To find the strain along [001] under uniaxial stress at which ZrO2 (I4_1/amd) has a volume per atom of 14.199 Å³ (within 0.005 Å³), I ran a series of PBEsol calculations in VASP. The available settings are limited to -1, -0.5, 0, +0.5 and +1 %, so the answer has to be taken from among these.

At 0 %, the calculation gives 14.221 Å³.
At this point the result is too high. It is known that stretching a crystal usually gives it more volume, so the search moves to -1 %. This gives 14.171 Å³.
Linearly, the target would be reached at about -0.44 %. The nearest setting available is -0.5 %, and it yields 14.196 Å³.
The result is within the tolerance, which ends the search after three runs.

The full set of runs, in the order in which they were carried out, is given below.

\begin{tabular}{lr}
\hline
strain (\%) & volume per atom (Å³) \\
\hline
0 & 14.221 \\
-1 & 14.171 \\
-0.5 & 14.196 \\
\hline
\end{tabular}